12 crystals that contain iron are candidates. Target formation energy: -0.292 eV/atom, within 0.020 eV/atom. Each is calculated in turn with PBEsol in GPAW.

Mean atomic mass, already known, for each candidate:

| candidate | mean atomic mass (u) |
|---|---|
| Fe2PBr (R-3m) | 55.64 |
| ScAlFe2O6 (R3) | 27.96 |
| Fe2ReSi (Heusler) | 81.50 |
| FeSe3C (R-3c) | 60.95 |
| Mn3Fe4Ni (C2/m) | 55.86 |
| MnFeB2 (Pmc2_1) | 33.10 |
| Fe2CoPdB4 (Pm) | 40.04 |
| FeNi2Ir3 (P3m1) | 124.98 |
| FeCo2Ni (P-6m2) | 58.10 |
| FeCoAuPd (Pmmm) | 104.54 |
| Fe9CoPdPt (Pm) | 71.92 |
| FeCo2Mo3B3 (Amm2) | 54.89 |

Earlier results for crystals that contain iron show that those with a higher mean atomic mass mostly have a higher formation energy. This guides the choice.

The first candidate, Fe9CoPdPt, gives 0.024 eV/atom. The result is too high, so FeCo2Ni follows, its mean atomic mass lower at 58.10 u. Result 0.043 eV/atom. Contrary to the guide, FeCo2Ni is further off. Mean atomic mass alone does not set the result. Continuing. To bring the result down, Fe2CoPdB4 was tried, having a lower mean atomic mass of 40.04 u. It gives -0.301 eV/atom. It is within tolerance, so this is the crystal sought.